The question is at which biaxial strain in the (001) plane the band gap of SiO2 (rutile) reaches 7.9 eV, within 0.1 eV. Calculations with G0W0@PBEsol in VASP 6.6.1 answer it. The geometries come from a prior relaxation with PBEsol. Runs are possible only at the following settings: -1.5, 0, +1.5 and +3 %.

The first run is made at +3 %. It gives 7.7 eV. Run 1 used the outermost setting. The value was below the target. Settings past this end do not exist. The search therefore continues inward with 0 %. This run gives 8.2 eV. By a straight line through the last two points, the target lies near +1.8 %. +1.5 % is the nearest setting available. It yields 7.9 eV. The condition is fulfilled. No further runs are needed.

Every run described above appears in the next table. The order matches the order of the calculations.

```
strain (%),band gap (eV)
3,7.7
0,8.2
1.5,7.9
```